Which biaxial strain in the (10-10) plane gives SiO2 (P6_222) the wanted minimum direct gap

At which biaxial strain in the (10-10) plane does the minimum direct gap of SiO2 (P6_222) reach 7.78 eV, within 0.01 eV? We answer this with HSE06@PBE calculations in GPAW. A relaxation with r2SCAN precedes these calculations and supplies the crystal structures. The available runs cover -1, 0, +1 and +2 % and no other settings.

At +2 %, the first calculation yields 7.56 eV. The opening run at the extreme setting falls short of the target. This leaves settings on one side only, and +1 % comes next, with a result of 7.65 eV. A linear estimate from the last two runs puts the target near -0.4 %. We run at 0 %, the closest available setting, and obtain 7.73 eV. A straight line through the two latest results meets the target near -0.6 %, so the next run uses -1 % and returns 7.78 eV. This lies within the tolerance of the target, so the search ends here.